The search covered 9 silver-doped crystals, and the aim was a change in volume per atom of −1.25 %, within 0.10 %. The change in volume per atom was obtained for each candidate in turn with LDA in VASP 6.6.1. Previous calculations supplied the distance to the site's neighbours of all candidates, which are set out in the following table.

\begin{tabular}{lrrr}
\hline
candidate & crystal structure & defect & mean distance to neighbours (Å) \\
\hline
MgS & P6\_3mc & Ag-doped, cell of 32 atoms & 2.4582 \\
MgZnO2 & R-3m & Ag-doped, cell of 28 atoms & 2.2322 \\
LiHg3 & P6\_3/mmc & Ag-doped, cell of 24 atoms & 3.0228 \\
Al2CdTe4 & I-4 & Ag-doped, cell of 35 atoms & 2.7100 \\
SnPbSe2 & R-3m & Ag-doped, cell of 28 atoms & 2.8713 \\
BaMg14Ga & Amm2 & Ag-doped, cell of 32 atoms & 3.1210 \\
YCu4Pt & F-43m & Ag-doped, cell of 24 atoms & 2.5165 \\
AlCu & R-3m & Ag-doped, cell of 32 atoms & 2.7048 \\
AlCuPt2 & P4/mmm & Ag-doped, cell of 32 atoms & 2.6945 \\
\hline
\end{tabular}

Previous results had indicated that, among silver-doped crystals, a larger distance to the site's neighbours usually meant a smaller change in volume per atom, and candidates were chosen with this in view.

For Ag-doped SnPbSe2, the first candidate, the change in volume per atom was −1.98 %. This was too low, so a crystal with a smaller distance to the site's neighbours was taken next: Ag-doped Al2CdTe4, whose distance to the site's neighbours was 2.7100 Å. It gave −1.18 %. This crystal was therefore the one sought, and the search ended after two runs.